Reaching a set minimum direct gap in CaClF (P4/nmm) by adjusting the pressure

Which pressure brings the minimum direct gap of CaClF (P4/nmm) to 8.90 eV, give or take 0.02 eV? The answer comes from G0W0@PBE calculations in ABINIT. For the crystal structures, a prior relaxation with PBEsol was used. At present, the runs are limited to 0, 2.5, 5 and 10 GPa.

The first run, at 0 GPa, gives 9.04 eV. With the first run at an extreme setting and a result above the target, there is no room to go further out. The search continues with 5 GPa and obtains 8.80 eV.

A linear estimate from the previous two runs gives about 2.9 GPa. Next comes 2.5 GPa, the nearest available setting, with 8.91 eV. Since this lies within the tolerance of the target, no further runs are needed.

In the order in which they were made, the runs described above are as follows.

| pressure (GPa) | minimum direct gap (eV) |
|---|---|
| 0 | 9.04 |
| 5 | 8.80 |
| 2.5 | 8.91 |